Which of 8 crystals of four elements has an effective hole mass of 0.377 mₑ, within 0.050 mₑ, is determined with LDA in SIESTA, the effective hole mass being calculated for one candidate at a time. Prior to these calculations, the structures had been relaxed with rVV10.

The table below lists the band gap of the candidates as known from earlier calculations.

\begin{tabular}{lrr}
\hline
candidate & structure & band gap (eV) \\
\hline
ScBiSb2Te6 & Cm & 0.6 \\
AlGaBN3 & P-3m1 & 1.7 \\
Sn4TeSeS2 & Pm & 0.6 \\
GeBi2Sb2S7 & P3m1 & 0.4 \\
GeBiSbTe4 & R-3m & 0.4 \\
Mo2Te2SeS & Cm & 0.5 \\
ZnGeSn2O4 & P4/nmm & 0.7 \\
ScGe2SbTe5 & P3m1 & 0.4 \\
\hline
\end{tabular}

The choice is guided by earlier results for crystals of four elements, in which those with a larger band gap mostly have a larger effective hole mass.

1. For ZnGeSn2O4, taken first, the effective hole mass is found to be 1.398 mₑ.
2. The value lies above the target. The next candidate, GeBi2Sb2S7, has a smaller band gap (0.4 eV) and yields 0.401 mₑ.

The target value of 0.377 mₑ is reached with this crystal, after two runs in total.